Here the task is to find, among 9 crystals of three elements, a crystal with an effective electron mass of 0.10 mₑ, within 0.01 mₑ. The effective electron mass is calculated in PySCF 2.15.1 with PBEsol, candidate by candidate. The crystal structures had been relaxed beforehand with r2SCAN.

For each candidate the minimum direct gap is already known from earlier work of this kind and appears in the table that follows.

```
candidate                   minimum direct gap (eV)
CsGeCl3 (cubic perovskite)                    0.731
KIrS2 (P-3m1)                                 1.276
CsGeBr3 (cubic perovskite)                    0.440
KCdF3 (cubic perovskite)                      4.663
B3AsP2 (P3m1)                                 2.589
K2SnCl6 (Fm-3m)                               2.318
CsGeI3 (cubic perovskite)                     0.403
Si2SnC3 (P6_3mc)                              2.505
B3P2N (P3m1)                                  1.087
```

Since earlier results for crystals of three elements mostly pair a larger minimum direct gap with a larger effective electron mass, the candidates are chosen accordingly. B3P2N is taken first, with a result of 0.39 mₑ. This is too high, so a crystal with a smaller minimum direct gap comes next: CsGeI3, with a minimum direct gap of 0.403 eV. It gives 0.08 mₑ. By a linear estimate, a minimum direct gap of about 0.447 eV should meet the target. Among the remaining crystals, CsGeBr3 lies nearest with 0.440 eV. Its result is 0.09 mₑ. After three runs, CsGeBr3 is found to meet the target, with 0.09 mₑ.